# Lattice parameter a of AlGaIn2O6 (R3) as a function of pressure

For AlGaIn2O6 (R3), the pressure is varied until the lattice parameter a lies within 0.004 Å of 5.242 Å. The lattice parameter a at each setting is calculated with PBE in the unnamed code. Runs are available only at 0, 2.5, 5, 7.5 and 10 GPa.

A first calculation at 0 GPa yields 5.260 Å. The last result is too high. Given that pressure usually shortens the lattice parameters, the search continues with 5 GPa. The result there is 5.222 Å. A linear estimate from the last two runs puts the target near 2.4 GPa. The closest setting available is 2.5 GPa, and it yields 5.240 Å. This meets the target of 5.242 Å within the allowed deviation. No further runs are needed.